Control of the band gap of MgGeO3 (C2/m) by way of the biaxial strain in the (001) plane

The task is to determine the biaxial strain in the (001) plane that brings the band gap of MgGeO3 (C2/m) to 2.61 eV ± 0.02 eV, by calculations with PBEsol in VASP 6.6.1. Only the settings -2, -1, 0, +1 and +2 % can be computed.

Starting at -1 %, the calculation returns 2.90 eV.

The value is above the target, but the direction of change is not yet known. At 0 %, a second run gives 2.81 eV.

The last two runs, joined by a straight line, meet the target near +2.2 %. Of the available settings, +2 % is closest. It gives 2.61 eV.

This is within the tolerance, and the search ends.